Among 11 crystals of two elements, we seek a minimum direct gap of 0.800 eV, within 0.200 eV. Each trial is one PBE+D3(BJ) calculation in GPAW 26.7.0. All crystal structures had first been relaxed with r2SCAN.

For each candidate, the mean atomic mass is given:

```
candidate	mean atomic mass (u)
SiO2 (I-42d)	20
CdTe (zinc blende)	120
SnO2 (P3_121)	50
ZnTe (zinc blende)	96
MgSe (wurtzite)	52
Bi2O3 (P-4b2)	93
CaCl2 (Pnnm)	37
Bi2O3 (P-42_1c)	93
ZnO (P4_2/mnm)	41
GeO2 (Pbcn)	35
ZnSe (zinc blende)	72
```

Use the trend found earlier for crystals of two elements: a higher mean atomic mass mostly means a smaller minimum direct gap.

The first candidate is ZnTe, with a minimum direct gap of 1.277 eV. This is too high, so a crystal with a higher mean atomic mass comes next: CdTe, with a mean atomic mass of 120 u. It gives 0.696 eV. The search ends here: this crystal is the one sought, after two runs.